Calculations with BEEF-vdW in VASP are used to find, among 10 crystals that contain silicon, a crystal whose minimum direct gap equals 1.8 eV to within 0.2 eV. Only one candidate is calculated at a time. Known values of the mean atomic mass are collected for every candidate in the table below.

```
candidate	mean atomic mass (u)
Y2Si2O7 (C2/m)	31.5
Y2Si2S7 (C2/m)	41.7
SiGeO4 (I4_1md)	27.5
MgCdSi2P4 (I-4)	39.6
Ca2SiO4 (I4/mmm)	24.6
Si7Ge (R3m)	33.7
MgBeSi2As4 (I-4)	48.6
SiO2 (I-42d)	20.0
SiC (P3m1)	20.0
TiFe2Si (Heusler)	46.9
```

Among crystals that contain silicon, earlier results indicate that the minimum direct gap is mostly smaller where the mean atomic mass is higher. This trend was used in selecting candidates.

The calculation for SiGeO4, chosen as the first candidate, gives 2.8 eV. This result is too high, so a crystal with a higher mean atomic mass is taken next: Y2Si2O7, with a mean atomic mass of 31.5 u. It gives 5.0 eV. The result for Y2Si2O7 moved away from the target, contrary to the rule of thumb, so the mean atomic mass alone does not determine the outcome. The search is continued. Since the value is too high, the search moves to a higher mean atomic mass. For MgBeSi2As4, with 48.6 u, 1.3 eV is obtained. Assuming a linear relation between the last two points, the target corresponds to a mean atomic mass of roughly 46.3 u. Among the candidates left, TiFe2Si is closest at 46.9 u, and it yields 0.4 eV. Contrary to the expected trend, the value for TiFe2Si lies further from the target. This shows that the mean atomic mass is not the only relevant factor, and further candidates are calculated. Since the value is too low, the search moves to a lower mean atomic mass. For Y2Si2S7, with 41.7 u, 2.0 eV is obtained. This crystal is thus the one sought, and no further candidates were calculated. In total, five runs were made.